# Tuning the density of TiPBr (P-6m2) by biaxial strain in the (0001) plane

The target is a density of 3.736 g/cm³ for TiPBr (P-6m2), with a tolerance of 0.009 g/cm³. The setting varied is biaxial strain in the (0001) plane, and each point is calculated with r2SCAN+rVV10 in VASP. No settings other than -1.5, -0.75, 0, +0.75 and +1.5 % can be run.

We start at +1.5 % and obtain 3.715 g/cm³.

The search moves to 0 %, because the value is too low and stretching a crystal usually lowers its density. The result there is 3.810 g/cm³.

The target lies between the results at 0 % and +1.5 %, so the next run is at +0.75 %, between them. It gives 3.762 g/cm³.

The search ends without a match. The results at +0.75 % and +1.5 %, which are neighbours among the available settings, bracket 3.736 g/cm³, yet both fall outside the tolerance. +1.5 % comes closest, at 3.715 g/cm³. Linear interpolation puts the target near +1.16 %.